Runs with r2SCAN in the unnamed plane-wave code were used to locate the pressure at which the lattice parameter a of TiTa2NbN4 (R3m) equals 3.0705 Å to within 0.0010 Å. We can run the calculations at 0, 2, 4, 6 and 8 GPa and at no other setting.

Starting at 0 GPa, the result is 3.0765 Å. So far the value is too high. The next setting follows from the fact that pressure usually shortens the lattice parameters, which points to 4 GPa. Its result is 3.0637 Å. Linearly, the last two runs point to about 1.9 GPa. The nearest setting is 2 GPa, and the calculation there gives 3.0702 Å. That meets the target within the tolerance, and the search ends there.